Target: a volume per atom of 13.118 Å³ for GaInN2 (P3m1), within 0.030 Å³. Setting: pressure. Method: PET-MAD-S 1.6 in UPET 0.3.1. Runs can be done only at 0, 2, 4, 6 and 8 GPa, and at no other settings.

We start at 6 GPa, which gives 12.978 Å³. 2 GPa comes next, because the value is too low and pressure lowers the volume per atom. This run gives 13.277 Å³. The last two runs, joined by a straight line, suggest about 4.1 GPa. At 4 GPa, the nearest setting on offer, the result is 13.123 Å³. This is close enough to 13.118 Å³, and the search ends.

The table below lists every run described above, in the order in which it was made.

| pressure (GPa) | volume per atom (Å³) |
|---|---|
| 6 | 12.978 |
| 2 | 13.277 |
| 4 | 13.123 |